Picking from crystals that contain aluminium a crystal with the right estimated Vickers hardness

To find a crystal with an estimated Vickers hardness of 4.4 GPa (within 0.1 GPa) among 10 crystals that contain aluminium, I ran PET-OMat-S calculations in UPET, one candidate after another. From earlier calculations, the formation energy of each candidate is as follows:

```
candidate            formation energy (eV/atom)
Al3GaInSb5 (Pm)                          −0.125
Al4As3P (P3m1)                           −0.508
Al3Ga2In3As2P6 (P1)                      −0.394
Al3BAsP3 (Pmm2)                          −0.337
Al4Sb3As (P3m1)                          −0.200
Al2SbAs (P-4m2)                          −0.284
Al3SbAsP (Imm2)                          −0.373
Al2SbAs (P3m1)                           −0.273
Al2AsP (P-4m2)                           −0.548
AlIn3N4 (P-43m)                          −0.296
```

For crystals that contain aluminium, previous results suggest that where the formation energy is higher, the estimated Vickers hardness is mostly lower. I let that guide the search.

The first candidate was Al2SbAs (P-4m2), with an estimated Vickers hardness of 4.9 GPa.

That is too high, so the next candidate had a higher formation energy: Al2SbAs (P3m1), at −0.273 eV/atom. It gave 4.8 GPa.

Since the result is above the target, I picked Al4Sb3As, whose formation energy is higher, at −0.200 eV/atom. It came out at 4.4 GPa.

So this is the crystal in question, and the search ended after three runs.